Using PET-OMat-S in UPET, we look for a crystal with a longitudinal speed of sound of 6.3 km/s, within 0.1 km/s, among 10 crystals of space group R3m. The candidates are calculated one by one.

Each candidate comes with a known mean atomic mass, shown in this table.

\begin{tabular}{lr}
\hline
candidate & mean atomic mass (u) \\
\hline
Ga2In2Sb3As & 101 \\
Y2Ni2SiTe & 75 \\
TiNbCo4 & 63 \\
HfTiNb2C4 & 58 \\
WSiC2 & 59 \\
Co2Cu2Pt & 88 \\
ZrCrCN & 42 \\
Li2CdSiGe2 & 50 \\
AlGa3Sb3P & 79 \\
ZrHf6C4N3 & 89 \\
\hline
\end{tabular}

Earlier results for crystals of space group R3m show that those with a higher mean atomic mass mostly have a lower longitudinal speed of sound. We use this to guide the choice.

First we calculate HfTiNb2C4 and obtain 7.6 km/s. Too high. Next is Y2Ni2SiTe, whose mean atomic mass is higher, at 75 u. Its result is 4.9 km/s. From a linear estimate based on the last two runs, the target should lie at a mean atomic mass near 66 u. The closest candidate left is TiNbCo4, with 63 u. Its result is 6.3 km/s. We are within the tolerance now, so the search stops here with this crystal after three runs.